Which of 14 crystals that contain titanium has a mean nearest-neighbour distance of 2.41 Å, within 0.02 Å? This is found by calculations with r2SCAN+rVV10 in VASP, one candidate at a time. For each candidate, the mean atomic mass is known in advance. The values are as follows.

| candidate | mean atomic mass (u) |
|---|---|
| TiPtS4 (P-3m1) | 61.9 |
| LiTiO3 (P4mm) | 20.6 |
| Ti3SbO2 (P-3m1) | 49.6 |
| TiS2 (CdI2 type) | 37.3 |
| Ti3AsO2 (P-3m1) | 41.8 |
| TiPt3Si4 (Pm) | 93.2 |
| HfTiGe (P4/nmm) | 99.7 |
| ZrTiC2 (R-3m) | 40.8 |
| Hf3TiO8 (Pm-3m) | 59.3 |
| TiSe2 (rutile) | 68.6 |
| KTiO3 (P4mm) | 27.0 |
| TiSn2Se3S3 (Cm) | 68.7 |
| MgTiN2 (R-3m) | 25.0 |
| BaTi2PbO6 (Amm2) | 53.6 |

Earlier results for crystals that contain titanium show that those with a higher mean atomic mass mostly have a larger mean nearest-neighbour distance. This is used to guide the choice.

For Ti3SbO2, taken first, a mean nearest-neighbour distance of 2.26 Å is found.

This is too low. So a crystal with a higher mean atomic mass is taken next: TiSe2, with 68.6 u. It gives 2.49 Å.

A straight line through the last two results puts the target at a mean atomic mass of about 62.0 u. Of the crystals left, TiPtS4 comes nearest, with 61.9 u. It gives 2.41 Å.

With this crystal, the search is complete after three runs.